At which pressure does the maximum zone-centre phonon frequency without LO shift of HfAu2 (I4/mmm) reach 159 cm⁻¹, within 1 cm⁻¹? We answer this with PBEsol calculations in VASP. We can only run the calculations at 0, 3, 6 and 9 GPa.

A first calculation at 0 GPa returns 148 cm⁻¹. The first run used an end setting and gave a value that was too low. Only settings on one side remain. The next is 6 GPa, which gives 159 cm⁻¹. This lies within the tolerance of the target. The search took two runs.